### Selection from crystals that contain sulfur by band gap

Which of 14 crystals that contain sulfur has a band gap of 3.507 eV, within 0.200 eV? Candidates were calculated one at a time with HSE06 in VASP. The structures used here came from an earlier relaxation with PBEsol. The mean atomic mass of each candidate was already known and is listed below.

\begin{tabular}{lr}
\hline
candidate & mean atomic mass (u) \\
\hline
Cd2SO (P3m1) & 68.2 \\
LiLu4AlS8 (F-43m) & 70.7 \\
Rb2Ni3S4 (Fmmm) & 52.8 \\
Zn3SeS2 (P6\_3mc) & 56.5 \\
CeBiS2O (P4/nmm) & 85.8 \\
CsSO2F (Pnma) & 43.2 \\
Na8SeS3 (Pm-3m) & 29.9 \\
InAsS2 (P-6m2) & 63.5 \\
Pb2SeS (P2/m) & 131.4 \\
Hg4TeSe2S (P3m1) & 140.0 \\
MgZnHgS3 (P3m1) & 64.4 \\
Zn2HgS3 (Imm2) & 71.3 \\
Pb5Te4S (I4/mmm) & 157.8 \\
KHS (Pmc2\_1) & 24.1 \\
\hline
\end{tabular}

Earlier results for crystals that contain sulfur showed that those with a higher mean atomic mass mostly had a smaller band gap. This guided the choice of candidates.

The calculation for MgZnHgS3, taken first, gave 1.986 eV. The value was below the target. A lower mean atomic mass was needed, and Na8SeS3, at 29.9 u, gave 3.401 eV. The target was met by Na8SeS3, at 3.401 eV, after two runs.